At which biaxial strain in the (0001) plane does the minimum direct gap of Mg2SiGeO6 (R3) come to 4.677 eV, within 0.030 eV? Calculations with PBEsol, performed in ABINIT, are used to answer this. All crystal structures had been relaxed with LDA before the present calculations were made. Only the following settings can be evaluated: 0, +0.5, +1 and +1.5 %.

The first run, at 0 %, gives 5.072 eV. The first run used the setting at one end of the available range, and its result was too high. Only settings on one side therefore remain, and the next run uses +1 %. It gives 4.766 eV. From a straight line through the previous two points, the target should be reached at roughly +1.29 %. The next run, at +1.5 %, gives 4.611 eV. The neighbouring settings +1 % and +1.5 % give results on either side of 4.677 eV, and both miss the tolerance. The best available setting is therefore +1.5 %, with 4.611 eV. On a straight line between the two results, the target corresponds to about +1.29 %.